This section searches 12 crystals of space group Pnma for one whose mean nearest-neighbour distance is 3.3244 Å, within 0.0300 Å. Each candidate is calculated in turn with PET-OMat-S in UPET.

The candidates are listed below together with their known mean atomic masses.

\begin{tabular}{lr}
\hline
candidate & mean atomic mass (u) \\
\hline
BaPb2 & 183.9 \\
HfCdO3 & 67.8 \\
W3C & 140.9 \\
MnCoB & 41.6 \\
YScO3 & 36.4 \\
LaF3 & 49.0 \\
Bi2Te3 & 160.2 \\
CePtSn & 151.3 \\
CoSi & 43.5 \\
CoNiSi & 48.6 \\
PbCl2 & 92.7 \\
WP & 107.4 \\
\hline
\end{tabular}

Since earlier results for crystals of space group Pnma show a higher mean atomic mass mostly going with a larger mean nearest-neighbour distance, the mean atomic mass is used to guide the choice.

The search starts with LaF3, which gives a mean nearest-neighbour distance of 2.4591 Å.

This is too low, so a crystal with a higher mean atomic mass is next: Bi2Te3, whose mean atomic mass is 160.2 u. It gives 3.0028 Å.

The result lies below the target. The next candidate therefore has a higher mean atomic mass: BaPb2, at 183.9 u, which gives 3.3041 Å.

This is the crystal sought, since its result meets the target of 3.3244 Å.